The biaxial strain in the (0001) plane at which Al2O3 (R-3c) has the wanted density

I looked for the biaxial strain in the (0001) plane at which the density of Al2O3 (R-3c) hits 4.18 g/cm³ (tolerance 0.01 g/cm³), using rigid-ion Morse in LAMMPS. Runs are only available at -3, -2, -1 and 0 %.

I started at −3 % and got 4.24 g/cm³. So far the result is too high. Because stretching a crystal usually lowers its density, the setting moves to −1 %, which gives 4.12 g/cm³. A linear estimate from the last two runs points to about −2.0 %, so I ran the nearest setting, −2 %: 4.18 g/cm³. That is close enough, so the search stops after three runs.